Finding the share of As replaced by P that gives Al2BiAs (R3m) a target density

We search for the share of As replaced by P that brings the density of Al2BiAs (R3m) to 4.719 g/cm³ ± 0.020 g/cm³. All runs use PBE in VASP. Only the settings 0, 25, 50, 75 and 100 % can be used.

A first calculation at 0 % yields 4.991 g/cm³.

The starting setting was at the edge of the range, and its value is too high. So the search can only move one way. Next is 50 %, with a result of 4.811 g/cm³.

Drawing a straight line through the last two results gives about 76 %. At 75 %, the nearest setting, the result is 4.715 g/cm³.

This value is within the tolerance of the target. The search took three runs in total.